Using PBEsol in ABINIT, we look for the biaxial strain in the (111) plane that brings the strain normal to the plane of Si (diamond) to -0.584 %, within 0.100 %. Keep in mind, though, that runs are possible at -2.4, -1.2, +1.2 and +2.4 % and nowhere in between.

Our opening run at -1.2 % yields 0.571 %. What we have so far is too high. Physics helps here: a crystal that is stretched in a plane usually gets thinner across it. Following that, the next setting is +2.4 %, and it gives -1.038 %.

From the last two runs, a straight line suggests about +1.4 %. So +1.2 % is next, being the nearest we have, and it comes out at -0.536 %. That is within the tolerance of the target, so the search stops here.